### On the biaxial strain in the (001) plane required for a given in-plane stress in BiVO4 (I4_1/amd)

This page records a search for the biaxial strain in the (001) plane that brings the in-plane stress of BiVO4 (I4_1/amd) to -2.1 GPa (tolerance 0.4 GPa), using PBE as implemented in GPAW. Only the following settings can be computed: -2.4, -1.2, +1.2 and +2.4 %.

The search begins at +1.2 %, where the result is 1.8 GPa. The result up to this point is too high. Given that more stretching needs more tensile stress, the setting -2.4 % is taken next, and it gives -4.6 GPa. A straight line through the last two runs reaches the target at about -1.0 %. The nearest available setting, -1.2 %, gives -2.1 GPa. As this lies within the tolerance around the target value, -2.1 GPa, the search stops here after three runs.